Goal: a maximum zone-centre phonon frequency without LO shift of 606 cm⁻¹ (tolerance 20 cm⁻¹) among 10 crystals that contain tin. Method: SevenNet-l3i5+D3(BJ) in SevenNet 0.13.0, one candidate per run.

From earlier calculations I already have the bulk modulus for every candidate, as shown in the following table.

```
candidate,bulk modulus (GPa)
SiSnS4 (P-4m2),25.60
SiGeSn2O8 (Cmmm),215.51
MgCdSn2O6 (R3),139.37
PtSnS4 (P2/m),42.96
MgSn3O4 (Pmm2),34.95
NaSn2BiO6 (P4/mmm),152.88
Cd2GeSnO6 (R3),162.57
Ba2SnPbF8 (P4mm),24.92
ZnSn3O4 (Pmm2),30.88
PtSnSe2S2 (Pm),44.35
```

Earlier results for crystals that contain tin link the two properties: a higher bulk modulus mostly means a higher maximum zone-centre phonon frequency without LO shift. I pick the candidate accordingly. Starting candidate: Ba2SnPbF8, result 433 cm⁻¹. The result is below the target. Next came PtSnSe2S2, with a higher bulk modulus of 44.35 GPa, which gave 285 cm⁻¹. Against the rule of thumb, PtSnSe2S2 moved away from the target. Since the bulk modulus does not decide everything, I carried on. Since the value falls short of the target, I took NaSn2BiO6, whose bulk modulus is higher at 152.88 GPa. The result was 765 cm⁻¹. By a linear estimate from the last two results, the target corresponds to a bulk modulus near 116.93 GPa. The closest candidate left is MgCdSn2O6, at 139.37 GPa. It gave 615 cm⁻¹. This crystal is the one I was looking for.